Finding a crystal with the wanted effective hole mass among crystals of four elements

Which of these 14 crystals of four elements has an effective hole mass of 1.640 mₑ, within 0.100 mₑ? I calculated the effective hole mass with PBE+D3(BJ) in CP2K, one candidate at a time. I used structures that had already been relaxed with PBEsol. I collected the band gap of the candidates from earlier calculations in this table:

```
candidate             band gap (eV)
GaBSO2 (Ima2)                  1.60
Cs3La2LuS6 (C2/m)              2.31
Zn6Te2Se3S (P1)                0.49
LaAl2BiO6 (P4_2/mcm)           2.73
Zn3TeSeS (P3m1)                0.48
Zn6TeSe3S2 (P2)                0.55
Mg2Zn2Te3S (Pm)                0.57
Cd4SiSnO8 (I-4)                1.05
MgPb2SeS2 (Imm2)               0.58
Ag2HIO (Pnma)                  1.26
AlGaAg2O4 (C2/m)               0.34
CsTeCN (Pnma)                  3.04
CsCNO (Pnma)                   4.57
SiGeSnN4 (Cm)                  1.26
```

In earlier results for crystals of four elements, the effective hole mass is mostly larger when the band gap is larger. This trend guides the choice.

First candidate: CsCNO, with 3.220 mₑ. That is too high, so next is a crystal with a smaller band gap: LaAl2BiO6, with 2.73 eV. It gives 1.232 mₑ. The linear estimate from the last two points gives a band gap of about 3.11 eV. Of the remaining crystals, CsTeCN comes closest at 3.04 eV, with 1.603 mₑ. This crystal fits the target within the tolerance, and I stopped the search after three runs.